Which of 14 crystals that contain bromine has a volume per atom of 17.396 Å³, within 0.900 Å³? The volume per atom is calculated with PET-OMat-S in UPET for one candidate at a time. For every candidate the mean atomic mass is already known, as listed below.

```json
[
  {"candidate": "Na3LiBr3Cl", "structure": "R3m", "mean atomic mass (u)": 43.88},
  {"candidate": "Cs2YInBrCl5", "structure": "I4mm", "mean atomic mass (u)": 72.67},
  {"candidate": "CsGeI2Br", "structure": "Fmmm", "mean atomic mass (u)": 107.85},
  {"candidate": "CaMgAsBr", "structure": "Pmm2", "mean atomic mass (u)": 54.80},
  {"candidate": "Ca2AsBr", "structure": "P-6m2", "mean atomic mass (u)": 58.75},
  {"candidate": "CsLiBrCl", "structure": "P4/nmm", "mean atomic mass (u)": 63.80},
  {"candidate": "NaLiBrCl", "structure": "R3m", "mean atomic mass (u)": 36.32},
  {"candidate": "Cs2Au2IBr5", "structure": "Fmm2", "mean atomic mass (u)": 118.62},
  {"candidate": "AlCuBrN", "structure": "R3m", "mean atomic mass (u)": 46.11},
  {"candidate": "Li5BrCl4", "structure": "I4/mmm", "mean atomic mass (u)": 25.64},
  {"candidate": "CsHgBr3", "structure": "cubic perovskite", "mean atomic mass (u)": 114.64},
  {"candidate": "Cs2InAgBr6", "structure": "Fm-3m", "mean atomic mass (u)": 96.79},
  {"candidate": "CsGeI2Br", "structure": "Pmm2", "mean atomic mass (u)": 107.85},
  {"candidate": "La3MnBr3", "structure": "Pm-3m", "mean atomic mass (u)": 101.63}
]
```

Among crystals that contain bromine, a higher mean atomic mass has mostly gone with a larger volume per atom in earlier results, and this guides the search.

1. The search starts with CsLiBrCl, which gives 32.390 Å³.
2. Next, because the value is too high, comes NaLiBrCl, whose mean atomic mass of 36.32 u is lower. Its result is 22.041 Å³.
3. With the result above the target, Li5BrCl4 is chosen for its lower mean atomic mass of 25.64 u. It gives 17.854 Å³.

The crystal thus meets the target within the tolerance, and the search ended.